Which of 11 crystals that contain mercury has a Debye temperature of 282.36 K, within 5.00 K? The Debye temperature is calculated with SevenNet-0+D3(BJ) in SevenNet 0.13.0, one candidate at a time. For each candidate, the mean nearest-neighbour distance is known from earlier calculations:

```
candidate,structure,mean nearest-neighbour distance (Å)
MgHg3O4,Pm,2.12
HgS,zinc blende,2.57
Cd2HgF6,C2/c,2.36
Cd2HgF6,C2/m,2.36
MgCd2HgTe4,Pm,2.80
MgCdHgO3,Cm,2.08
CdHg4Te5,I-4m2,2.83
Mg2HgSeS2,Imm2,2.49
Li2HgGeO4,C222_1,1.88
HgSe,zinc blende,2.68
Hg3PBrO4,P2_13,1.95
```

Among crystals that contain mercury, a larger mean nearest-neighbour distance has mostly gone with a lower Debye temperature in earlier results. The search uses this to pick the next candidate.

First, HgSe is calculated: 107.94 K. With the value too low, the next candidate is Li2HgGeO4, with a smaller mean nearest-neighbour distance (1.88 Å). It yields 280.32 K. This crystal meets the target of 282.36 K, so the search stops here.